Volume per atom of InAgS2 (R-3m) as a function of pressure

We look for the pressure that gives InAgS2 (R-3m) a volume per atom of 17.932 Å³, to within 0.200 Å³. Each run is an HSE06 calculation in the unnamed plane-wave code. Only a limited set of settings is available. It consists of 0, 4, 8 and 16 GPa.

The first run, at 16 GPa, gives 17.236 Å³.

Here the result is too low. It is known that pressure lowers the volume per atom. Following this, we try 8 GPa. It yields 18.350 Å³.

Between 8 GPa and 16 GPa lies the target, 17.932 Å³. These two settings are neighbours. Yet neither result is within the tolerance. The nearer one is 8 GPa, giving 18.350 Å³. Drawing a straight line between them, the target is reached at about 11.0 GPa.